The biaxial strain in the (010) plane is varied for AlGaSbP (Pmm2). The aim is an in-plane stress of 2.30 GPa, with a tolerance of 0.30 GPa. UPET 0.3.1 computes each run with PET-OMat-S+D3(BJ). Only the following settings can be computed: -2, -1, +1 and +2 %.

At −2 %, the first run yields −2.79 GPa. The value so far is too low. We know that more stretching needs more tensile stress. The next setting is therefore +1 %. It gives 1.26 GPa.

From the last two runs, a straight line gives about +1.8 %. We take +2 %, the nearest setting. It returns 2.49 GPa. The result is close enough to 2.30 GPa. No further run is needed.